Ga8Se5S3 (P3m1): control of the lattice parameter a by variation of the pressure

Calculations with rVV10, performed in the unnamed plane-wave code, are used to find the pressure that brings the lattice parameter a of Ga8Se5S3 (P3m1) to 3.7732 Å within 0.0020 Å. Runs can be carried out at 0, 0.5, 1 and 2 GPa and at no other settings.

The initial run is performed at 1 GPa and gives 3.7513 Å. Because pressure usually shortens the lattice parameters, and the current value is too low, the search was moved to 0 GPa. There, 3.7741 Å was obtained. The result therefore agrees with the target of 3.7732 Å within the tolerance, so no further runs were made. In total, two runs were required. An interpolation between the runs places the exact value of 3.7732 Å at about 0.039 GPa.